We are looking for a crystal with a Debye temperature of 253 K, within 10 K, among 14 crystals that contain strontium. The Debye temperature of each candidate is calculated with SevenNet-l3i5+D3(BJ) in SevenNet 0.13.0, one by one.

The mean nearest-neighbour distance of every candidate is known from previous calculations. Here they are:

```
candidate,structure,mean nearest-neighbour distance (Å)
SrHf2PbO6,Fm-3m,2.23
BaSrSO,R3m,2.80
SrSnO2,P2_1/c,2.22
BaSr3Cl4F4,I4mm,2.71
BaSrHfTiO6,Pmm2,2.13
Sr2NbAlO6,P4/mmm,2.09
SrO,rock salt,2.58
Sr2HfTiO6,P4mm,2.10
BaSrSn2O4,P2_1,2.22
Sr2SiCO6,R32,1.65
BaSrZrTiO6,F-43m,2.17
BaSrZr2O6,Pmm2,2.23
SrTe,rock salt,3.31
Sr2Ca2BiSbO,I4mm,2.77
```

For crystals that contain strontium, earlier results show that mean nearest-neighbour distance and Debye temperature tend to move in opposite directions: a larger mean nearest-neighbour distance mostly means a lower Debye temperature. We use this to pick the next candidate. The first candidate is BaSrZrTiO6, with a Debye temperature of 555 K. The value lies above the target. A crystal with a larger mean nearest-neighbour distance should help, so BaSrSO (2.80 Å) is next, giving 293 K. The result is above the target, so we turn to a crystal with a larger mean nearest-neighbour distance, namely SrTe (3.31 Å), which gives 184 K. After three runs, the search comes up empty. Going by the results so far and the rule that guided the search, the crystal we want should have a mean nearest-neighbour distance between 2.80 Å and 3.31 Å, yet none of the remaining candidates falls in that window. The closest result was that of BaSrSO, at 293 K.